Which of 12 films that contain chlorine has an electron affinity of 3.8 eV, within 0.1 eV? We calculate the electron affinity one candidate at a time with PBEsol in GPAW. A relaxation with PBE provides the crystal structures for these calculations. The candidates and their band gaps, known from earlier calculations, appear in the table.

```
candidate,crystal structure,film,band gap (eV)
Rb2TiCl6(111),Fm-3m,17.7 Å,2.184
Cs2PbCl6(110),Fm-3m,7.7 Å,1.619
TlCl(001),rock salt,13.1 Å,2.884
LiCl(10-10),–,"14 Å, Cl at the surface",5.665
KCl(110),CsCl type,10.9 Å,4.197
Li2BrCl(110),P4/mmm,21.4 Å,5.329
LiAg3Cl4(100),C2/m,19.1 Å,1.448
CsRbICl(11-20),R3m,10.2 Å,3.534
LiYNCl(11-20),R3m,3.5 Å,2.069
CsClO3(100),Pmn2_1,6.6 Å,5.243
Tl2Ag2AsCl(100),Pmn2_1,9.2 Å,0.526
Cd2P3Cl(001),C2/c,11.3 Å,0.190
```

For films that contain chlorine, earlier results show that the electron affinity mostly falls as the band gap rises, with a larger band gap giving a smaller electron affinity. This steers the search.

For Li2BrCl(110), the first candidate, we get 1.4 eV. The last value lies below the target, so the next candidate needs a smaller band gap. We choose TlCl(001) (2.884 eV), which gives 2.7 eV. The linear estimate through the last two points is a band gap of 0.815 eV. The nearest candidate still open is Tl2Ag2AsCl(100), with 0.526 eV. The result is 3.8 eV. This crystal meets the criterion, and the search closes.